Finding the share of Sr replaced by Ba that gives Sr (bcc) the wanted density

At which share of Sr replaced by Ba does the density of Sr (bcc) reach 2.88 g/cm³, within 0.05 g/cm³? We answer this with PBEsol calculations in VASP. Only 0, 25, 50, 75 and 100 % are available as settings for the runs.

We begin with 25 %, which gives 3.13 g/cm³. This is too high, and one run does not show which way to go, so we try 50 % next. It gives 3.40 g/cm³. Fitting a straight line to the last two runs puts the target near 2 %. We take 0 %, the closest setting, which yields 2.85 g/cm³. That is within the tolerance, so no further runs are needed.